Reaching a wanted Young's modulus in TaC (rock salt): a scan of the pressure

The question here is which pressure brings the Young's modulus of TaC (rock salt) to 582.5 GPa within 2.0 GPa. It is answered with PBEsol calculations in Quantum ESPRESSO. The choice is limited to 0, 2, 4, 6 and 8 GPa, because runs were possible only at these settings.

Starting at 8 GPa gives a value of 599.5 GPa. With the first run at the limit of the range and its value too high, only the settings on the far side were left to try. 6 GPa came next and gave 590.4 GPa. A linear estimate from the last two runs puts the target at about 4.3 GPa, so the next run is at 4 GPa, the nearest setting available. It gives 581.3 GPa. This meets the target within the tolerance, which ended the search.

All of these runs are collected in the following table in the order they were carried out.

| pressure (GPa) | Young's modulus (GPa) |
|---|---|
| 8 | 599.5 |
| 6 | 590.4 |
| 4 | 581.3 |